Question: which of the 11 single layers has an electron affinity of 4.60 eV, within 0.10 eV? I calculate the electron affinity with HSE06 in VASP, one candidate at a time. Before these calculations I had relaxed all crystal structures with PBEsol. From earlier calculations I already have the band gap of each candidate:

| candidate | band gap (eV) |
|---|---|
| ZnBiSbTe4 | 0.757 |
| LaCl3 | 6.657 |
| Na2ReBr6 | 2.894 |
| ZrTiSnSe6 | 0.821 |
| CdSnAs2S6 | 1.965 |
| WMo2Te6 | 1.635 |
| RbF | 6.187 |
| Sc2SeS2 | 2.222 |
| Sb2O3 | 4.651 |
| BiCl3 | 4.367 |
| BiAsTe2Se | 0.924 |

For single layers, earlier results suggest that the electron affinity is mostly smaller where the band gap is larger. I pick candidates on that basis. The first crystal I calculate is LaCl3, with an electron affinity of 2.56 eV. Since the value is too low, I pick Na2ReBr6, whose band gap is smaller at 2.894 eV. Result: 4.63 eV. This crystal meets the target of 4.60 eV, and the search is over.